Among 13 crystals that contain magnesium, we look for a formation energy of −0.553 eV/atom, to within 0.080 eV/atom, running PBE in VASP for one candidate after another. Known values of the mean nearest-neighbour distance, from earlier calculations, for each candidate:

| candidate | mean nearest-neighbour distance (Å) |
|---|---|
| MgZnHg2O4 (Pmmm) | 2.3241 |
| Mg6CdS7 (R-3m) | 2.6252 |
| MgZnO2 (Pmn2_1) | 1.9900 |
| MgZn2Se2S (P-3m1) | 2.6467 |
| LiMgAuPd (F-43m) | 2.7649 |
| MgZn2O3 (Cmc2_1) | 1.9934 |
| MgCo6Ge6 (P6/mmm) | 2.4473 |
| Mg3CdCu2Te6 (Pm) | 2.7029 |
| Mg6ZnSe7 (R-3m) | 2.7385 |
| LaMgBN (P4/nmm) | 1.9702 |
| BaMgTi2O6 (Pmm2) | 1.9650 |
| Li2MgTa2O7 (I4/mmm) | 2.0343 |
| MgZnIn4S8 (F-43m) | 2.5006 |

Guiding the choice is a trend from earlier results for crystals that contain magnesium: those with a larger mean nearest-neighbour distance mostly have a higher formation energy.

A first calculation, for Mg6CdS7, returns −1.292 eV/atom. That is too low, so a crystal with a larger mean nearest-neighbour distance is next: LiMgAuPd, whose mean nearest-neighbour distance is 2.7649 Å. It gives −0.534 eV/atom. This is the crystal that was looked for. It meets −0.553 eV/atom, and the search needed two runs.